# Selecting from crystals of the Cu3Au type by density

In this example we search 12 crystals of the Cu3Au type for a density of 11.80 g/cm³, allowing 0.30 g/cm³, and we calculate the density of one candidate at a time with r2SCAN in VASP 6.6.1.

The table below lists the mean atomic mass of every candidate, which is known in advance.

| candidate | mean atomic mass (u) |
|---|---|
| AlFe3 | 49 |
| Ti3Rh | 62 |
| Fe3Ge | 60 |
| PtRu3 | 125 |
| LuIn3 | 130 |
| NiMo3 | 87 |
| FeNi3 | 58 |
| Ni3Pb | 96 |
| VZn3 | 62 |
| ZnPt3 | 163 |
| Mg3Ni | 33 |
| NbZn3 | 72 |

Among crystals of the Cu3Au type, a higher mean atomic mass has mostly gone together with a higher density in earlier results. We use this trend to decide which candidate to try next.

For the first candidate, PtRu3, the density comes to 14.81 g/cm³. As the last result is too high, we pick Ni3Pb, whose mean atomic mass of 96 u is lower, and find 11.89 g/cm³. The result lies close enough to the target of 11.80 g/cm³, and this crystal is therefore the one sought.